Target: a density of 5.26 g/cm³ for Co3RuSi8 (Cmmm), within 0.02 g/cm³. The pressure is varied. Runs use PET-OMat-S in UPET. Runs are available only at 0, 2.5, 5 and 10 GPa.

Starting at 0 GPa gives 5.12 g/cm³.
So far the value is too low. The search moves to 2.5 GPa because pressure raises the density. Result: 5.20 g/cm³.
The last two runs, joined by a straight line, point to about 4.4 GPa. The closest available setting is 5 GPa, which gives 5.29 g/cm³.
No available setting hits 5.26 g/cm³. Between 2.5 GPa and 5 GPa the result crosses the target, but both ends fall outside the tolerance. Nearest: 5 GPa, 5.29 g/cm³. Straight-line estimate: about 4.2 GPa.